Selection of a crystal from crystals that contain phosphorus by its minimum direct gap

We search among 8 crystals that contain phosphorus for a crystal with a minimum direct gap of 2.365 eV, within 0.080 eV. We calculate the minimum direct gap for one candidate at a time with HSE06@PBE in GPAW. All calculations use structures that we first relax with r2SCAN.

All candidates come with a known mean atomic mass, given in the following table.

| candidate | structure | mean atomic mass (u) |
|---|---|---|
| InPS4 | I-4 | 45.67 |
| Al3Ga3As2P4 | Pmm2 | 46.99 |
| HgP4 | P4_12_12 | 64.90 |
| Ga2InP3 | P6_3mc | 57.86 |
| Al4AsP3 | Pm | 34.47 |
| LiPTeO6 | Imma | 29.06 |
| Mg2PBr | P-6m2 | 39.87 |
| AlGa4P5 | Imm2 | 46.07 |

The choice of candidates follows a trend seen in earlier results for crystals that contain phosphorus. In these, a higher mean atomic mass usually comes with a smaller minimum direct gap.

We start with Ga2InP3 and obtain a minimum direct gap of 1.691 eV.

The result lies below the target, which points to Al3Ga3As2P4 with its lower mean atomic mass of 46.99 u. It yields 2.202 eV.

From a straight line through the two most recent results, the target corresponds to a mean atomic mass of about 43.52 u. The closest remaining crystal is InPS4 (45.67 u), with a result of 3.569 eV.

This is too high, so we turn to a crystal with a higher mean atomic mass: AlGa4P5, with a mean atomic mass of 46.07 u, gives 2.387 eV.

This crystal is therefore the one we look for, and the search ends.